Screening crystals that contain tin for a given maximum zone-centre phonon frequency without LO shift

Using SevenNet-l3i5 in SevenNet, I calculate the maximum zone-centre phonon frequency without LO shift of one candidate at a time, looking among 14 crystals that contain tin for a value of 401.3 cm⁻¹ within 30.0 cm⁻¹. The table below lists the mean nearest-neighbour distance of every candidate, taken from earlier calculations.

| candidate | mean nearest-neighbour distance (Å) |
|---|---|
| TaGaSn2O6 (P4/mmm) | 2.1245 |
| MgZnSn2O4 (P3m1) | 2.0755 |
| SnPbSO2 (I4mm) | 2.3447 |
| Mg4SiSnO8 (P3m1) | 1.8778 |
| Hf2Sn2SeS7 (Cm) | 2.5769 |
| HfSiSn2O8 (P2/m) | 1.9613 |
| Pd3PtGe2Sn2 (Pm) | 2.6164 |
| SrLaSn2O6 (R32) | 2.2070 |
| Si7Sn5 (P3m1) | 2.5217 |
| MgTa2SnO8 (Amm2) | 1.9358 |
| FePdSn2 (P6/mmm) | 2.7297 |
| Ni2PtSn (Heusler) | 2.6371 |
| SnO2 (P4_2/mnm) | 2.0920 |
| HfSnPb2O6 (Pmm2) | 2.1581 |

Among crystals that contain tin, a larger mean nearest-neighbour distance has mostly gone with a lower maximum zone-centre phonon frequency without LO shift in earlier results. This guides which candidate I try next.

The search begins with SnPbSO2, with a maximum zone-centre phonon frequency without LO shift of 498.2 cm⁻¹. Above the target, so the next candidate should have a larger mean nearest-neighbour distance. Si7Sn5, at 2.5217 Å, gives 410.8 cm⁻¹. It matches the target of 401.3 cm⁻¹, and I stop after two runs.